Search over share of S replaced by Se for a target volume per atom of GeSnS2 (P2_1/c)

For GeSnS2 (P2_1/c), the share of S replaced by Se is sought at which the volume per atom equals 25.30 Å³ to within 0.06 Å³. The runs were made in VASP 6.6.1 with rev-vdW-DF2. The choice of setting is confined to 0, 12.5, 50, 87.5 and 100 %, as runs cannot be performed anywhere else.

A first run was made at 87.5 %, giving 25.12 Å³. This value is too low, and from a single run the direction of the correction cannot be told, so a second run was made at 50 %. It gave 24.21 Å³. A straight line through the last two runs reaches the target at about 95 %. The nearest available setting, 100 %, was run next and gave 25.42 Å³. Between the neighbouring settings 87.5 % and 100 %, the results pass the target of 25.30 Å³, yet neither is within the tolerance. It is estimated by linear interpolation that the target is reached at about 95 %. The closest value obtained is 25.42 Å³, with 100 %.